The biaxial strain in the (100) plane at which the in-plane stress of Ba3Ti2SnO9 (P4/mmm) attains -1.62 GPa, within 0.30 GPa, was located by means of PBE calculations in the unnamed plane-wave code. Runs are available at -1, -0.5, +0.5 and +1 % and at no other settings.

The first calculation, at -1 %, gave -3.16 GPa. The value obtained so far was too low. Since more stretching needs more tensile stress, the next run used +0.5 %, which gave 1.45 GPa.

A linear estimate based on the last two runs places the target near -0.50 %. We therefore calculated at -0.5 %, the closest available setting, and obtained -1.53 GPa. With this value inside the tolerance, the search was concluded.